Finding the strain along [110] under uniaxial stress at which ScInN2 (P4/mmm) reaches a target density

Question: what strain along [110] under uniaxial stress gives ScInN2 (P4/mmm) a density of 6.62 g/cm³, within 0.01 g/cm³? The runs below use LDA as implemented in SIESTA. Runs are available at 0, +1.2, +2.4 and +3.6 % and at no other settings.

At 0 %, the result is 6.65 g/cm³. Result so far: too high. It is known that stretching a crystal usually lowers its density, which points to +1.2 %. That run gives 6.61 g/cm³.

The value is close enough to 6.62 g/cm³, so I end the search after two runs. An interpolation between the runs places exactly 6.62 g/cm³ near +0.90 %.